Among crystals that contain ruthenium, one crystal with the wanted elastic constant C13

This search covers 10 crystals that contain ruthenium. The target is an elastic constant C13 of 154.0 GPa, within 5.0 GPa, calculated with PBEsol in Quantum ESPRESSO for one candidate at a time.

Earlier calculations give the formation energy of each candidate, listed below.

```
candidate  structure  formation energy (eV/atom)
RhRu           P-3m1                      −0.014
NiRu3          P-6m2                       0.069
TiAl2Ru3      P4/mmm                      −0.694
HfNiRuSi2      I-4m2                      −0.772
YRu2Si2       I4/mmm                      −0.933
Al2Ru         I4/mmm                      −0.658
IrRu         WC type                      −0.025
IrRu           P-3m1                      −0.023
TiNbRu6       P4/mmm                      −0.150
TiRu6W        P4/mmm                      −0.101
```

For crystals that contain ruthenium, previous results indicate that the elastic constant C13 is mostly higher where the formation energy is higher. Candidates are chosen accordingly.

The first candidate is TiNbRu6, whose elastic constant C13 comes out as 229.6 GPa.

This is too high, so a crystal with a lower formation energy is taken next: HfNiRuSi2, whose formation energy is −0.772 eV/atom. It gives 144.5 GPa.

A straight line through the last two results puts the target at a formation energy of about −0.703 eV/atom. Of the candidates left, TiAl2Ru3 comes nearest (−0.694 eV/atom), and it gives 152.7 GPa.

The crystal therefore meets the requirement, and the search stops after three runs.